Searching crystals that contain hafnium for a target Drude plasma energy

Which of 12 crystals that contain hafnium has a Drude plasma energy of 3.151 eV, within 0.100 eV? You calculate the Drude plasma energy for one candidate at a time with PBEsol in VASP. For each candidate we already know the volume per atom from previous calculations, as the table shows.

```
candidate          volume per atom (Å³)
HfBr2 (fluorite)                  23.03
Hf2TiCN2 (P-3m1)                  10.99
HfNb2C3 (P-3m1)                   11.37
Y3Hf (Imm2)                       28.00
Hf3C2N (Immm)                     11.93
HfTi (P-3m1)                      19.18
HfCo (CsCl type)                  14.96
Hf2TiN3 (P-3m1)                   10.70
HfV2WN2 (P4mm)                    11.49
ZrHfTa2Si2 (Fmm2)                 16.95
HfTi2C3 (Immm)                    10.73
HfNb2C3 (Immm)                    11.36
```

Past results for crystals that contain hafnium guide the search. In these crystals a larger volume per atom mostly means a lower Drude plasma energy.

1. The first candidate is Hf2TiN3, and its Drude plasma energy comes out as 7.347 eV.
2. Too high, so you choose Y3Hf, whose volume per atom is larger at 28.00 Å³. The calculation gives 3.127 eV.

That matches the target of 3.151 eV, and the search ends after two runs.